**A target lattice parameter c among crystals with the wurtzite structure**

We look for a lattice parameter c of 6.1534 Å, within 0.0800 Å, among 10 crystals with the wurtzite structure. One crystal is calculated at a time. The method is r2SCAN, and the program is the unnamed code.

The mean atomic mass is already known for each candidate. It is listed below.

```
candidate  mean atomic mass (u)
InAs                       94.9
ZnO                        40.7
CdS                        72.2
GaN                        41.9
GaAs                       72.3
GaSb                       95.7
AlN                        20.5
BN                         12.4
ZnS                        48.7
WC                         97.9
```

Candidates are chosen with one trend in mind. In earlier results for crystals with the wurtzite structure, those with a higher mean atomic mass mostly show a larger lattice parameter c.

1. The first candidate is CdS. Its lattice parameter c comes out as 6.7659 Å.
2. The last result is too high. A lower mean atomic mass should help, so ZnS (48.7 u) is calculated. It gives 6.2452 Å.
3. The last two results, joined by a straight line, suggest a mean atomic mass of about 44.6 u. GaN is nearest among those left, at 41.9 u. It gives 5.1835 Å.

The search stops with no crystal found. To fit, a crystal would need a mean atomic mass of at least 41.9 u and at most 48.7 u. This follows from the results of three runs and from the rule used to pick candidates. No remaining candidate has such a mean atomic mass. The nearest value came from ZnS, which has 6.2452 Å.